The pressure is sought at which MgZn2O3 (P3m1) has a band gap of 1.353 eV (tolerance 0.004 eV). Runs are done with PBE in Quantum ESPRESSO 7.5. No settings other than 0, 2, 4 and 6 GPa can be run.

The first run, at 0 GPa, gives 1.294 eV. With 2 GPa, the next run gives 1.326 eV. This follows from the first run, which used the outermost setting and returned a value that was too low, so only one side of the range was left to search. A straight line through the last two runs reaches the target at about 3.7 GPa. The nearest available setting, 4 GPa, gives 1.356 eV. That meets the target of 1.353 eV within the set tolerance, so no further runs are needed.